**Tuning the effective electron mass of CrO (P4_2/mmc) by biaxial strain in the (001) plane**

The task is to find the biaxial strain in the (001) plane at which CrO (P4_2/mmc) has an effective electron mass of 0.815 mₑ, to within 0.004 mₑ. The calculations use SCAN in VASP. The calculations can be set up for the following settings and no others: -1.6, -0.8, 0, +0.8 and +1.6 %.

At 0 %, the first calculation yields 0.857 mₑ. This is too high, and one run does not show which way to go. A second run at -1.6 % gives 0.816 mₑ. The value is close enough to the target, so the search ends after two runs.